For BaTiO3 (cubic perovskite), the mean nearest-neighbour distance should come to 2.142 Å, within 0.001 Å. Calculations with PBEsol in ABINIT 10.8.3 determine the strain along [111] under uniaxial stress needed. Calculations are available only at the following settings: -3, -1.5, 0, +1.5 and +3 %.

We start at 0 % and obtain 2.151 Å.
The value so far is too high. Since stretching a crystal usually moves its atoms apart, the next run moves to -1.5 %, which gives 2.142 Å.
This lies within the tolerance of the target, so the search ends after two runs.